Task: find the biaxial strain in the (110) plane that gave SrTiO3 (cubic perovskite) a density of 5.050 g/cm³, to within 0.008 g/cm³. The calculations were done with rigid-ion Morse in LAMMPS 22 Jul 2025. Only 0, +0.8, +1.6 and +2.4 % were open to calculation, so the answer had to be chosen from among these values.

The first run, at +2.4 %, gave 4.879 g/cm³. Given a value that was too low, and given that stretching a crystal usually lowers its density, the search moved to +1.6 %. The calculation returned 4.935 g/cm³. According to a straight line through the two latest points, the target lay near -0.04 %. A run at 0 %, as close to this as possible, gave 5.048 g/cm³. This was within the tolerance of the target, and the search ended after three runs.